### Mean nearest-neighbour distance across crystals of space group R3m: search for a target value

This search goes through 15 crystals of space group R3m, calculating the mean nearest-neighbour distance of each in turn with SevenNet-0 in SevenNet 0.13.0, until one reaches 2.0291 Å within 0.0300 Å. Already known for every candidate is its mean atomic mass, given here.

```
candidate   mean atomic mass (u)
MgPbSeS                    85.63
GaInO3                     46.51
MgZn3S4                    43.59
Cd3PbTe4                  131.85
LiCd5O3F5                  50.86
Zn2TeSe                    84.33
SiGe9                      68.18
ScZnAlO4                   28.76
Al2In2As3P                 67.42
MgZn2CdO4                  41.43
TiSn3TeS7                  63.00
Hf3N2                     112.70
ZnS                        48.72
Zn2Al2CdO6                 35.74
Hf2TiN2                    86.57
```

Among crystals of space group R3m, earlier results show that a higher mean atomic mass mostly goes with a larger mean nearest-neighbour distance, and the choice follows this.

With Al2In2As3P as the starting point, the result is 2.4919 Å. Above target, so the search moves to a lower mean atomic mass: ScZnAlO4 at 28.76 u gives 1.9478 Å. From the last two results, a straight line points to a mean atomic mass near 34.54 u. Running Zn2Al2CdO6, at 35.74 u, gives 1.9647 Å. Drawing a straight line through the last two points suggests a mean atomic mass of roughly 62.34 u, so TiSn3TeS7 (63.00 u) is next. It gives 2.5430 Å. Linear estimate: a mean atomic mass near 38.78 u. The closest remaining candidate is MgZn2CdO4 at 41.43 u, which yields 2.0193 Å. This crystal is the one sought, matching 2.0291 Å. The search ends after five runs.